Finding a crystal with a specified minimum direct gap among crystals that contain magnesium

We ask which of 9 crystals that contain magnesium has a minimum direct gap of 1.798 eV, within 0.060 eV. We compute the minimum direct gap for one candidate at a time with PBEsol+D3(BJ) in Quantum ESPRESSO 7.5. All structures had been relaxed with PBEsol before these calculations. The following table gives the known mean atomic mass for all candidates.

| candidate | mean atomic mass (u) |
|---|---|
| Mg5Cd3S8 (P222) | 44.70 |
| Mg8SeS7 (P3m1) | 31.11 |
| Mg3Te2Se (Imm2) | 67.85 |
| MgZn2O3 (Cmc2_1) | 33.84 |
| Mg3ZnSe4 (C2/m) | 56.77 |
| MgZn2O3 (I4/mmm) | 33.84 |
| Mg3ZnS4 (C2/m) | 33.32 |
| MgCdSn2O6 (R3) | 47.01 |
| MgSiSb2 (Pna2_1) | 73.98 |

Previous results on crystals that contain magnesium indicate that the minimum direct gap is mostly smaller where the mean atomic mass is higher. The search relies on this trend. The first candidate is MgZn2O3 (I4/mmm). Its minimum direct gap comes out as 2.693 eV. The result is too high. We therefore pick a crystal with a higher mean atomic mass: Mg3ZnSe4, at 56.77 u. It gives 1.085 eV. Fitting a straight line to the last two results gives a mean atomic mass of about 46.60 u. Of the candidates left, MgCdSn2O6 lies closest with 47.01 u. The calculation returns 1.815 eV. The target, 1.798 eV, is thus met by this crystal. In total the search took three runs.